The target is an effective electron mass of 0.04 mₑ ± 0.01 mₑ. Among 10 crystals that contain cadmium, candidates are calculated one by one using r2SCAN (GPAW 26.7.0). Crystal structures were relaxed beforehand with PBEsol.

Earlier calculations give the minimum direct gap of each candidate:

```
candidate           minimum direct gap (eV)
MgCd3Se2S2 (P3m1)                      1.53
CdS (wurtzite)                         1.65
CaCdC2O6 (R-3)                         5.08
Mg3Zn2CdSe6 (P3m1)                     1.88
CdS (P6_3mc)                           1.60
HgCdTe2 (P3m1)                         0.34
Mg3Zn2CdS6 (P3m1)                      2.56
Mg3Zn2CdTe6 (P3m1)                     1.69
Ga2CdS4 (spinel)                       2.14
Ga2CdS4 (I-4)                          2.82
```

Earlier results for crystals that contain cadmium show that a larger minimum direct gap mostly accompanies a larger effective electron mass. This trend guides the choice of candidates.

Starting with Ga2CdS4 (spinel), the effective electron mass is 0.47 mₑ. Since the result is too high, the next candidate has a smaller minimum direct gap. HgCdTe2, with 0.34 eV, gives 0.03 mₑ. This crystal is therefore identified as the one sought, and no further candidates are examined.